The biaxial strain in its plane required for the band gap of WMoS4 (single layer) to reach 1.537 eV, within a tolerance of 0.020 eV, is located by a series of PBE runs in GPAW 26.7.0. The accessible settings were limited to -1.5, -0.75, 0, +0.75 and +1.5 %, and no intermediate values were considered.

The search is started at 0 %, where 1.701 eV is obtained. Since the value is too high and its dependence on the setting is not yet known, a run at -1.5 % is added, giving 1.778 eV.

The last step went in the wrong direction, so +0.75 %, on the other side, is tried next, giving 1.546 eV. This result is within the tolerance, so the search was concluded.